We asked at which share of Sr replaced by Mg the lattice parameter a of SrO (rock salt) reaches 4.223 Å, to within 0.050 Å, and answered this with PBEsol calculations in GPAW. Runs could be performed only at 0, 25, 50, 75 and 100 %.

A first run at 75 % gives 4.567 Å. This lies above the target. To learn in which direction the value changes, a second run was made at 25 %, giving 4.986 Å. Since the last step went the wrong way, the next setting is 100 %, on the opposite side, giving 4.218 Å. This is within the tolerance of the target, and the search ends here. If one interpolates between the runs, 4.223 Å is reached exactly at roughly 99.6 %.